At which strain along [100] under uniaxial stress does the band gap of Si2GeO6 (C2) come to 6.501 eV, within 0.006 eV? I settle this with HSE06 calculations in VASP 6.6.1. For the structures, I used those obtained earlier by relaxation with PBE. The set of settings I can compute is fixed to -2.4, -1.2, 0, +1.2 and +2.4 %, and no other setting can be checked.

I begin with a run at +1.2 % and obtain 6.471 eV. The value is below the target, and one run does not show the direction. A second run at -1.2 % gives 6.528 eV. From a straight line through the last two results, I expect the target near -0.1 %. At 0 %, the nearest setting I can use, the result is 6.502 eV. This is close enough to 6.501 eV, so no further run is needed.